Among 12 crystals that contain rubidium, we look for one whose volume per atom lies within 0.9 Å³ of 20.2 Å³. The calculations use MACE 0.3.16 at the MACE-MPA-0+D3(BJ) level, one candidate at a time.

Below, the candidates are listed together with their mean atomic mass, which is known beforehand.

```
candidate      structure  mean atomic mass (u)
RbAsO2              Pbcm                 48.10
Rb3BiCl6           Fm-3m                 67.81
RbInH4             I-4m2                 34.05
Rb3AuO2             R-3c                 80.90
Rb2GeS3             C2/m                 56.62
RbAuTe              Pmma                136.68
Rb3Ge3I6Br2Cl         Cm                 95.40
Rb3GaO3             C2/m                 53.45
RbZnCl3         P6_3/mmc                 51.44
RbKMg2F6           Fm-3m                 28.72
Rb2CdSeSO6           R3m                 44.58
RbAlH4             I-4m2                 19.41
```

In earlier results for crystals that contain rubidium, crystals whose mean atomic mass is higher mostly have a volume per atom that is larger as well. This trend steers the search.

We begin with Rb2CdSeSO6, which gives 17.0 Å³. The last result is short of the target, so the search moves to Rb2GeS3, which has a higher mean atomic mass (56.62 u). It returns 30.5 Å³. A straight line through the last two results puts the target at a mean atomic mass of about 47.43 u. Of the remaining candidates, RbAsO2 comes closest (48.10 u), and it gives 19.6 Å³. The value is close enough to 20.2 Å³, so this is the crystal required.